Goal: among 10 arsenic-doped crystals, one with a substitution energy of 3.579 eV, within 0.200 eV. I run HSE06 in the unnamed code on the candidates one after the other. Listing the distance to the site's neighbours of each candidate, taken from calculations done before:

```
candidate,crystal structure,defect,mean distance to neighbours (Å)
Y5Si3,P6_3/mcm,"As-doped, cell of 32 atoms",3.2180
AlCo2Si2,P-3m1,"As-doped, cell of 45 atoms",2.5709
Hf8CN4,R-3m,"As-doped, cell of 26 atoms",2.4700
Pt2Bi2O7,Fd-3m,"As-doped, cell of 44 atoms",2.4857
Ga4SnSb2Se,I-42m,"As-doped, cell of 40 atoms",2.4939
Al6Ge5,R-3c,"As-doped, cell of 66 atoms",2.6527
Pd2Si,P-62m,"As-doped, cell of 27 atoms",2.6377
KZn2BBr2O3,R32,"As-doped, cell of 36 atoms",2.0313
TaAl3,I4/mmm,"As-doped, cell of 36 atoms",2.8373
Mg2GaCuSe4,I-42m,"As-doped, cell of 40 atoms",2.5049
```

For arsenic-doped crystals, earlier results suggest that when the distance to the site's neighbours is larger, the substitution energy is mostly lower. That guides my next pick.

The first candidate is As-doped Pt2Bi2O7, and its substitution energy comes out as 0.250 eV. That falls short, so I went to a smaller distance to the site's neighbours with As-doped KZn2BBr2O3 (2.0313 Å): 5.964 eV. That is too high, so next is a crystal with a larger distance to the site's neighbours: As-doped Hf8CN4, at 2.4700 Å. It gives 3.923 eV. Stopping the search. By the guiding rule and what I have computed, the distance to the site's neighbours of the crystal I am after should sit between 2.4700 Å and 2.4857 Å. None of the remaining candidates lies there. Closest so far: As-doped Hf8CN4, at 3.923 eV.